Finding the strain along [111] under uniaxial stress that gives Cu (fcc) the wanted Drude plasma energy

Using LDA (VWN) in FLEUR MaX-R8.1, we look for the strain along [111] under uniaxial stress at which the Drude plasma energy of Cu (fcc) equals 9.060 eV to within 0.004 eV. We did not relax the structures again, since they had already been relaxed with PBEsol. Keep in mind that calculations are available only at 0, +1, +2 and +3 %, so the answer has to be one of these settings.

A first run at 0 % gives 9.142 eV. Result of the first run, at an extreme setting: too high. Settings on one side are therefore excluded, and +2 % is run next. It gives 9.086 eV. A linear estimate from the last two points puts the target near +2.9 %. We take the closest setting, +3 %, and obtain 9.058 eV. The target is met within the tolerance, and the search is complete.